WSiGe (C2/m): the thickness of a film with (100) faces needed for a wanted density of states near the Fermi level

Question: what thickness of a film with (100) faces gives WSiGe (C2/m) a density of states near the Fermi level of 0.66 states/eV per atom, within 0.02 states/eV per atom? The runs below use PBEsol as implemented in VASP. I can run calculations only at the following settings: 4, 8, 12 and 16 Å.

The first run, at 16 Å, gives 0.52 states/eV per atom. My first run used the setting at one end of the range, and its result came out too low. That leaves only settings on one side, so I ran 8 Å next, which gives 0.67 states/eV per atom. This meets the target within the tolerance, which ends the search after two runs.